Target: strain normal to the plane of MnSi (P2_13) equal to -0.295 % ± 0.060 %, varying the biaxial strain in the (001) plane. Method: PBE, run in GPAW. The set of permitted settings is restricted to -1, -0.5, +0.5 and +1 %.

The search begins at -0.5 %, where the value obtained is 0.298 %.
The setting +0.5 % is chosen next, since the value so far is too high and a crystal that is stretched in a plane usually gets thinner across it. The calculation at +0.5 % gives -0.290 %.
With this result the target of -0.295 % is reached within the tolerance, and the search stops.